# Looking through crystals of space group Pm-3m for a crystal with a given mean nearest-neighbour distance

The task is to find, among 11 crystals of space group Pm-3m, a crystal with a mean nearest-neighbour distance of 2.20 Å, within 0.03 Å. Each candidate is calculated in turn with PET-MAD-S 1.6 in UPET.

Below, each candidate is listed with its mean atomic mass, which we already know.

```
candidate    mean atomic mass (u)
Li4Mg8GaAg3                    38
HfSn3Se8                       97
Na4BrF3                        29
Ti3AlB                         36
BaSr3S4                        66
LaB6                           29
TiNb3N4                        48
CaMg3F8                        22
La3AlC                         91
Mg3GaC                         31
Cs3RbF4                        70
```

We let earlier results for crystals of space group Pm-3m guide the choice. In those, the ones with a higher mean atomic mass mostly have a larger mean nearest-neighbour distance. The first candidate is Na4BrF3, with a mean nearest-neighbour distance of 2.56 Å. Too high. We move to CaMg3F8, whose mean atomic mass is lower at 22 u, and get 2.18 Å. With this result within the tolerance, we have found our crystal after two runs in total.